**Targeting a given volume per atom within crystals of space group I-4m2**

The search covers 13 crystals of space group I-4m2, looking for a volume per atom of 11.97 Å³ with a tolerance of 0.50 Å³. Each candidate is calculated separately with LDA in the unnamed plane-wave code. For all candidates, the mean atomic mass is available beforehand:

```json
[
  {"candidate": "Sc2SeS2", "mean atomic mass (u)": 46.60},
  {"candidate": "YNbSiGeO8", "mean atomic mass (u)": 34.21},
  {"candidate": "CaCoNiSi2", "mean atomic mass (u)": 42.77},
  {"candidate": "Si12SnC3", "mean atomic mass (u)": 30.74},
  {"candidate": "CdPbSeS", "mean atomic mass (u)": 107.66},
  {"candidate": "Si2Sn3C", "mean atomic mass (u)": 70.72},
  {"candidate": "SrTiNiAs2", "mean atomic mass (u)": 68.80},
  {"candidate": "LaNbSiGeO8", "mean atomic mass (u)": 38.38},
  {"candidate": "YNbSiGeS8", "mean atomic mass (u)": 44.92},
  {"candidate": "Sc2Te2Se", "mean atomic mass (u)": 84.82},
  {"candidate": "MnO", "mean atomic mass (u)": 35.47},
  {"candidate": "FeO", "mean atomic mass (u)": 35.92},
  {"candidate": "SrTaNiAs2", "mean atomic mass (u)": 95.42}
]
```

Within crystals of space group I-4m2, those with a higher mean atomic mass have mostly shown a larger volume per atom in earlier results, and the selection follows this rule.

The first candidate is SrTiNiAs2, with a volume per atom of 18.90 Å³.

Since the result exceeds the target, the next choice is FeO, whose mean atomic mass of 35.92 u is lower. It yields 10.20 Å³.

Following a straight line through the two latest results, the target lies at a mean atomic mass near 42.61 u, so CaCoNiSi2 (42.77 u), the nearest remaining candidate, is tried and gives 14.22 Å³.

A linear estimate from the last two results places the target near a mean atomic mass of 38.94 u. The closest remaining candidate is LaNbSiGeO8 (38.38 u), which yields 11.87 Å³.

LaNbSiGeO8 meets the target with 11.87 Å³, after four runs.